Calculations with PBE in Quantum ESPRESSO determine at which thickness of a film with (001) faces the ionisation energy of LiAlO2 (P4_12_12) comes to 6.303 eV within 0.002 eV. Before computing these values, we optimize the structures with PBEsol. The available settings are limited to 4.7, 7.8, 11 and 14.1 Å.

We start at 7.8 Å and obtain 6.278 eV. Since one run alone does not reveal the direction and the value is too low, we try 4.7 Å next and obtain 6.068 eV. We switch to the opposite side with a run at 11 Å, because the last step moves away from the target. The result is 6.297 eV. The direction is right but the step too small, so the next run uses 14.1 Å and gives 6.302 eV. The result meets the target of 6.303 eV within the tolerance, so the search stops after four runs.